Determination of the pressure at which AlCoCu (Imma) attains a specified lattice parameter b

The pressure at which the lattice parameter b of AlCoCu (Imma) reaches 4.70 Å, within 0.01 Å, is sought. It is determined by calculations with MACE-MPA-0 in MACE. Only the settings 0, 4, 8 and 12 GPa can be used for runs.

The first run, at 0 GPa, gives 4.74 Å. So far the value is too high. It is known that pressure usually shortens the lattice parameters, and the search is therefore moved to 4 GPa, where 4.70 Å results. Agreement with the target within the tolerance is reached, and the search is closed, two runs having been made.